Screening crystals that contain indium by band gap

The aim is a crystal with a band gap of 1.30 eV, within 0.06 eV, chosen from 11 crystals that contain indium. Candidates are calculated one by one with PBE+D3(BJ) in CP2K. The crystal structures had been relaxed beforehand with a different method, PBEsol. The following table gives the mean atomic mass of the candidates, which is known beforehand.

```
candidate	mean atomic mass (u)
Al3InAs4 (Cc)	61.93
In2AsP (P-4m2)	83.88
AlGaIn2P4 (P3m1)	56.28
Al2Ga3InAs6 (P31m)	68.96
InAu (CsCl type)	155.89
GaInAs2 (R3m)	83.60
Al5InAs3P3 (P1)	47.28
La3In4Ge (I4/mcm)	118.58
Zn2AlGa2InO8 (Pm)	38.57
Ga2InN3 (Cm)	49.38
GaIn3As4 (P3m1)	89.23
```

For crystals that contain indium, I know from earlier results that the band gap mostly falls as the mean atomic mass rises. Where I need a smaller band gap, I pick a candidate whose mean atomic mass is higher.

1. I start with InAu, whose band gap comes out at 0.00 eV.
2. Since the value lies below the target, I choose a crystal with a lower mean atomic mass. This is GaInAs2 (83.60 u), which gives 0.00 eV.
3. The result is too low. The next candidate should have a lower mean atomic mass, so I take Zn2AlGa2InO8, with 38.57 u, and obtain 1.50 eV.
4. Drawing a straight line through the two latest points, I expect the target at a mean atomic mass of about 44.57 u. I take Al5InAs3P3, at 47.28 u, the nearest one left, and obtain 1.50 eV.
5. That is too high, so I turn to a crystal with a higher mean atomic mass: Al3InAs4, at 61.93 u. It gives 1.28 eV.

This is close enough to the target of 1.30 eV, so I stop here with this crystal after five runs.